We ask at which share of Br replaced by Cl the density of CsPbBr3 (Pnma) reaches 4.58 g/cm³ within 0.02 g/cm³, and answer this with PBEsol calculations in GPAW. We compute this quantity only at 0, 8.3, 66.7, 91.7 and 100 %.

The search begins at 66.7 %, which yields 4.81 g/cm³. This lies above the target, and one point cannot show how the value changes, so a second run follows at 91.7 %. It gives 4.65 g/cm³. This moves toward the target without reaching it. A further step to 100 % gives 4.59 g/cm³. This run satisfies the tolerance and completes the search.